Screening crystals that contain fluorine for a target density

Goal: find one of 9 crystals that contain fluorine with a density of 3.75 g/cm³, within 0.04 g/cm³. Candidates are calculated one by one with PBE in Quantum ESPRESSO 7.5. The table lists the mean atomic mass of each candidate. These values are already known.

| candidate | mean atomic mass (u) |
|---|---|
| Cs2BrF (P4/mmm) | 91.18 |
| Cs2SrPbF6 (Fm-3m) | 67.46 |
| K2NiF4 (I4/mmm) | 30.41 |
| HfMnF6 (Fm-3m) | 43.43 |
| CsKF2 (P4/mmm) | 52.50 |
| CaPdF6 (R-3) | 32.56 |
| MnWF6 (R-3) | 44.10 |
| Ni4S5F3 (Imm2) | 37.67 |
| MgZnF4 (I4_1/amd) | 27.61 |

Earlier results for crystals that contain fluorine show that those with a higher mean atomic mass mostly have a higher density. This guides the choice. First we calculate K2NiF4. The density is 3.24 g/cm³. Too low. We pick a candidate with a higher mean atomic mass, CsKF2 (52.50 u). The result is 3.52 g/cm³. Linear estimate: a mean atomic mass of about 70.65 u. Nearest remaining candidate: Cs2SrPbF6 (67.46 u). Result: 4.87 g/cm³. The search ends without a match. Based on the results so far and the search rule, the wanted crystal should have a mean atomic mass between 52.50 u and 67.46 u. No untried candidate has a mean atomic mass in that range. The closest result was for CsKF2, with 3.52 g/cm³.